# A search of crystals that contain arsenic for a specified volume per atom

Among 16 crystals that contain arsenic, one is sought whose volume per atom equals 13.536 Å³ within 0.600 Å³. The candidates are calculated one after the other with PET-OMAD-S in UPET 0.3.1.

The table below lists the mean atomic mass of each candidate, which is already known.

| candidate | mean atomic mass (u) |
|---|---|
| TiAsTe (Immm) | 83 |
| Al4Sb2AsP (Pmm2) | 57 |
| Ga3SbAs2 (C2) | 80 |
| GaIn3Sb3As (Amm2) | 107 |
| SrAs2S6 (P-31m) | 48 |
| AlGa6As7 (R3m) | 69 |
| Al3Ga3As2N4 (Cm) | 41 |
| AlGa5As6 (P31m) | 69 |
| Ga5AsP4 (Cm) | 55 |
| SrAs (P-62m) | 81 |
| AuAsO2 (R-3m) | 76 |
| Ga2InAsP2 (Imm2) | 65 |
| Al3Ga3Sb2As2P2 (Pm) | 62 |
| Ga7InAs3P5 (Cm) | 61 |
| Ga4AsN3 (Cm) | 49 |
| GaInBiAs (Pmm2) | 117 |

Among crystals that contain arsenic, a higher mean atomic mass has in earlier results mostly gone with a larger volume per atom, and the search is guided accordingly.

Starting with TiAsTe, the calculated volume per atom is 19.677 Å³.

The result lies above the target. The next choice is therefore Ga7InAs3P5, whose mean atomic mass of 61 u is lower. Its result is 21.697 Å³.

For Ga7InAs3P5, the result moved in the wrong direction, which shows that the mean atomic mass is not the sole guide. The search is continued. To lower the result, the search moves to a lower mean atomic mass: SrAs2S6, with 48 u, gives 23.091 Å³.

The result for SrAs2S6 moved away from the target, contrary to the rule of thumb. The mean atomic mass is therefore not all that determines the result. The search continues. Since the value is too high, a candidate with a lower mean atomic mass is chosen, namely Al3Ga3As2N4 (41 u). The calculation gives 13.911 Å³.

The search is thus complete: this crystal meets the requirement within the tolerance.